Our aim is a uniaxial stress of 0.95 GPa for In2AsP (R3m), within 0.10 GPa, by choosing the strain along [0001] under uniaxial stress. We find the right setting through PET-OMAD-S calculations done with UPET 0.3.1. The settings open to us are limited to -1, -0.5, +0.5 and +1 %, so only these can be considered.

We start with −1 % and obtain −0.97 GPa.

We know that more stretching needs more tensile stress. With the current value too low, this points to +0.5 % as the next setting, and the run there gives 0.46 GPa.

By a linear estimate through the last two runs, the target lies near +1.01 %. The run at +1 %, the nearest available setting, gives 0.93 GPa.

The result is within the tolerance of the target value, so no further runs are needed. In total the search took three runs.